### Pressure and the band gap of ZnSe (zinc blende)

Calculations with LDA in Quantum ESPRESSO show at which pressure the band gap of ZnSe (zinc blende) comes to 1.34 eV, within 0.01 eV. We can compute results at 0, 0.5, 1 and 2 GPa, and at no other setting.

The search begins at 0 GPa, with a result of 1.25 eV. The search started from an extreme setting. That run gave a value that was too low. All remaining settings therefore lie on one side. The next choice was 1 GPa, which gave 1.30 eV. By a linear estimate from the last two runs, the target lies near 1.80 GPa. The closest setting is 2 GPa. Its result is 1.36 eV. No setting meets the target of 1.34 eV. It falls between the results for 1 GPa and 2 GPa, which are neighbours. Both miss the tolerance. 2 GPa comes closest, at 1.36 eV. Linear interpolation places the target near 1.67 GPa.